We look for a crystal among 13 tantalum-doped crystals with a substitution energy of -1.107 eV. A deviation of up to 0.200 eV is accepted. Each candidate is calculated separately with the unnamed code at the PBEsol level. For each candidate, the change in volume per atom is known from earlier calculations. The table lists these values.

```
candidate  crystal structure                      defect  change in volume (%)
W                        bcc  Ta-doped, cell of 32 atoms                 0.311
LaAlO3                  R-3c  Ta-doped, cell of 40 atoms                -0.045
Ni                       fcc  Ta-doped, cell of 27 atoms                 2.278
HfCu2P2                P-3m1  Ta-doped, cell of 30 atoms                -0.856
Zr4HfN4                 I4/m  Ta-doped, cell of 36 atoms                -0.699
TiSi2                   Cmcm  Ta-doped, cell of 30 atoms                 0.471
ZrHfN2                 P-6m2  Ta-doped, cell of 36 atoms                -0.736
ZrN                rock salt  Ta-doped, cell of 54 atoms                -0.493
GaAs             zinc blende  Ta-doped, cell of 32 atoms                 1.156
Ti3PtSi4                  Pm  Ta-doped, cell of 32 atoms                 0.317
YB6                    Pm-3m  Ta-doped, cell of 28 atoms                -0.025
VMoN2                  P-6m2  Ta-doped, cell of 36 atoms                 1.469
MoP                  WC type  Ta-doped, cell of 36 atoms                 0.520
```

The choice is guided by earlier results for tantalum-doped crystals. They show that a larger change in volume per atom mostly comes with a lower substitution energy.

Candidate 1 is Ta-doped MoP. It gives -0.301 eV.

This is too high. So we pick a crystal with a larger change in volume per atom: Ta-doped GaAs, at 1.156 %. It gives 2.579 eV.

The result for Ta-doped GaAs does not follow the trend. The change in volume per atom is not the only thing that counts. Since the value is too high, we look for a larger change in volume per atom. Ta-doped Ni has 2.278 %. It gives -1.131 eV.

This crystal matches the target within the tolerance. The search is done.